Finding the biaxial strain in the (0001) plane that gives Si3N4 (P6_3/m) the effective hole mass we want

The question here is simple: which biaxial strain in the (0001) plane gives Si3N4 (P6_3/m) an effective hole mass of 1.01 mₑ, to within 0.01 mₑ? We answer it step by step with PBE calculations in Quantum ESPRESSO 7.5. We are limited to a fixed set of settings here, namely -1.5, -0.75, 0, +0.75 and +1.5 %, so no other values can be chosen.

Our first calculation is at 0 %. The result is 1.04 mₑ.

That is too high, and a single run cannot tell us which way to go, so we make a second run at +1.5 %. It gives 1.13 mₑ.

If we draw a straight line through the last two results, it meets the target at roughly -0.50 %. We therefore run at -0.75 %, the closest available setting, and get 1.01 mₑ.

The result is close enough to the target value of 1.01 mₑ, so no further runs are needed.